Using SIESTA with LDA, we search for the biaxial strain in the (010) plane at which BN (Fmm2) reaches a density of 2.34 g/cm³, within 0.01 g/cm³. Calculations are available only at the following settings: 0, +1.5, +3 and +4.5 %.

We start at 0 % and obtain 2.42 g/cm³. The value so far is too high. Since stretching a crystal usually lowers its density, the next setting should lie on the side this indicates, so we try +3 %. It gives 2.27 g/cm³.

From a straight line through the two most recent results, the target lies at about +1.6 %. So the next run is at +1.5 %, the nearest available setting. It gives 2.34 g/cm³. This lies close enough to the target, and we stop here.

The table below lists all of these runs in the order in which they were made.

```
strain (%)  density (g/cm³)
0                      2.42
3                      2.27
1.5                    2.34
```